**Matching a wanted surface energy among films with (11-20) faces that contain ruthenium**

Which of 9 films with (11-20) faces that contain ruthenium has a surface energy of 2.5 J/m², within 0.1 J/m²? To find out, the surface energy is calculated with PBE in VASP 6.6.1, one candidate at a time. The table shows the mean nearest-neighbour distance for every candidate, taken from earlier calculations.

```
candidate          crystal structure   film  mean nearest-neighbour distance (Å)
LuRuS2(11-20)                   R-3m  7.7 Å                               2.4320
Ru(11-20)                        hcp  5.4 Å                               2.5429
MgRuN2(11-20)                    R3m  8.2 Å                               1.9032
Ru2N(11-20)                     R-3m  6.9 Å                               1.8845
IrRuSi4(11-20)                  R-3m  8.0 Å                               2.4192
IrRu(11-20)                     R-3m  9.5 Å                               2.6286
AgRu(11-20)                  WC type  4.0 Å                               2.5549
PdRuSi4(11-20)                  R-3m  4.0 Å                               2.4176
Ni2Ru2SiGe(11-20)               P3m1  4.1 Å                               2.4247
```

Earlier results for films with (11-20) faces that contain ruthenium show that those with a larger mean nearest-neighbour distance mostly have a higher surface energy. This guides the choice of the next candidate.

Calculated first, PdRuSi4(11-20) yields a surface energy of 1.0 J/m².

The value falls short, which calls for a larger mean nearest-neighbour distance. Next comes IrRu(11-20), with 2.6286 Å, and it yields 2.9 J/m².

A straight line through the last two results puts the target at a mean nearest-neighbour distance of about 2.5842 Å. Of the crystals left, AgRu(11-20) comes nearest, at 2.5549 Å, and gives 1.5 J/m².

The search ends without a match. Going by the results so far and the rule that steered the search, the crystal sought should have a mean nearest-neighbour distance between 2.5549 Å and 2.6286 Å, yet none of the untried candidates falls in that range. The closest result came from IrRu(11-20), at 2.9 J/m².